The mean nearest-neighbour distance of BaSrTi2O6 (P4/mmm) as a function of biaxial strain in the (001) plane, with a search for a target value

Here I determine, with PET-OMat-S calculations in UPET, the biaxial strain in the (001) plane at which BaSrTi2O6 (P4/mmm) has a mean nearest-neighbour distance of 2.1301 Å within 0.0010 Å. My calculations cover -2, -1, 0, +1 and +2 % and nothing else.

The run at 0 % comes first and gives 2.1463 Å. The last result was too high. Since stretching a crystal usually moves its atoms apart, the target lies toward -1 %, and that run gave 2.1401 Å.

Drawing a straight line through the last two results, I expect the target at about -2.6 %. At -2 %, the nearest setting, I get 2.1300 Å. With this, the search is done. The result is within the tolerance, and it took three runs.